We look for the biaxial strain in the (0001) plane at which the volume per atom of W2Si (P-31m) equals 17.58 Å³, allowing a tolerance of 0.02 Å³. The answer comes from calculations with r2SCAN in VASP 6.6.1. The runs were limited to -2, -1, 0, +1 and +2 %, and any answer has to be chosen from among these settings.

The first run, at +2 %, gives 17.97 Å³. Because stretching a crystal usually gives it more volume, a result that is too high tells us which side to search on. The next run uses +1 % and gives 17.83 Å³. A straight line through the last two runs reaches the target at about −0.8 %. The nearest available setting is −1 %, which gives 17.59 Å³. That result is close enough to the target of 17.58 Å³, and no further runs are needed.